The Fermi velocity of Mo2C (CdI2 type) is to be brought to 7.53 ×10⁵ m/s, within 0.03 ×10⁵ m/s, by choice of the biaxial strain in the (10-10) plane. Runs at several settings are calculated with HSE06 in the unnamed code. Only the settings -1.5, -0.75, 0, +0.75 and +1.5 % can be used for the runs.

A starting run at 0 % yields 7.72 ×10⁵ m/s. This is too high, and with one run it is not yet known which way to go. A second run is made at +0.75 %, giving 7.61 ×10⁵ m/s.

The last two runs are joined by a straight line, which meets the target at about +1.30 %. The nearest setting, +1.5 %, gives 7.47 ×10⁵ m/s. The search ends without a setting inside the tolerance. Of the two neighbouring settings +0.75 % and +1.5 %, whose results enclose the target of 7.53 ×10⁵ m/s, the closer one is +1.5 %, at 7.47 ×10⁵ m/s. Linear interpolation between them places 7.53 ×10⁵ m/s at about +1.18 %.